In this example we search among 16 crystals of space group P-6m2 that contain oxygen. The goal is a maximum zone-centre phonon frequency without LO shift of 294 cm⁻¹, within 10 cm⁻¹. We run PBE calculations in VASP, one candidate after another. We already know the bulk modulus for every candidate from earlier calculations. Here they are.

| candidate | bulk modulus (GPa) |
|---|---|
| Ca3ZnO4 | 89.16 |
| Al2CuAgO4 | 155.45 |
| ScAlBi2O6 | 143.75 |
| Ga2InCuO4 | 137.29 |
| Y2Te2O | 58.91 |
| LuGaIn2O6 | 151.50 |
| MgZnO2 | 132.18 |
| Al2InCuO4 | 154.32 |
| ScGaIn2O6 | 158.21 |
| Lu2GaInO6 | 158.37 |
| LiInO2 | 114.42 |
| CaZnO2 | 100.88 |
| AlGaIn2O6 | 175.30 |
| Sc2InCuO4 | 123.57 |
| MgSc2SiO6 | 157.41 |
| LiScO2 | 129.64 |

For crystals of space group P-6m2 that contain oxygen, a higher bulk modulus mostly goes with a higher maximum zone-centre phonon frequency without LO shift. Earlier results show this. It helps us pick the next candidate.

First we calculate Ca3ZnO4. The result is 576 cm⁻¹.

The value lies above the target. The next candidate should have a lower bulk modulus. Y2Te2O has 58.91 GPa, and it gives 291 cm⁻¹.

This crystal is the one we wanted. The search ends after two runs.